## Yb2Ti2O7 (Fd-3m) and biaxial strain in the (001) plane: a step-by-step search for a wanted band gap

Our question is at what biaxial strain in the (001) plane the band gap of Yb2Ti2O7 (Fd-3m) reaches 3.54 eV, allowing a tolerance of 0.03 eV. To answer it, we run calculations with HSEsol in VASP. The geometry of each crystal was taken from a previous relaxation, which used PBEsol as its method. Only 0, +1.5, +3 and +4.5 % are available as settings for the runs, and any answer must be chosen from among them.

At 0 %, the starting point of the search, the result is 4.17 eV. Since the first run sat at the edge of the available settings and its value was too high, all remaining candidates lie on one side. Of these, +3 % comes next, and it gives 3.76 eV. From a linear estimate based on the latest two runs, the target should be reached at about +4.6 %. We choose +4.5 % as the nearest setting and obtain 3.55 eV. That result is close enough to the target, 3.54 eV, and the search ends after three runs.

The table below lists every run described above, in the order in which we carried them out.

| strain (%) | band gap (eV) |
|---|---|
| 0 | 4.17 |
| 3 | 3.76 |
| 4.5 | 3.55 |